For LiAlPI (P6_3mc), the biaxial strain in the (0001) plane that gives a mean nearest-neighbour distance of 2.399 Å, within 0.002 Å, is sought here with PET-MAD-S 1.6 in UPET. The accessible settings are limited to -2, -1, 0, +1 and +2 %, and no intermediate values can be run.

At -2 %, the first run gives 2.387 Å. So far the result is too low, and stretching a crystal usually moves its atoms apart. This points to 0 % as the next setting, which yields 2.405 Å. A straight line through the last two runs reaches the target at about -0.7 %. The nearest available setting is -1 %, which gives 2.396 Å. Results for the neighbouring settings -1 % and 0 % lie on either side of the target of 2.399 Å, and both miss the tolerance. Closest is -1 %, which gives 2.396 Å. A linear estimate between the two puts the target at about -0.7 %.